## Share of In replaced by Al required for a target lattice parameter a in GaIn3O6 (R3)

The question here is at which share of In replaced by Al the lattice parameter a of GaIn3O6 (R3) reaches 5.01 Å, within 0.03 Å. Calculations with PBEsol in the unnamed plane-wave code are used to answer it. The available settings are limited to 0, 33.3, 66.7 and 100 %, and no runs are possible between or beyond them.

The search begins at 100 %. The result is 4.83 Å.

The starting setting sat at the edge of what is available, and the value it produced is too low. That leaves only settings on one side. Running 66.7 % next gives 5.02 Å.

This is within the tolerance, so the search ends here after two runs.

By interpolation between the runs, the setting for exactly 5.01 Å is about 68.5 %.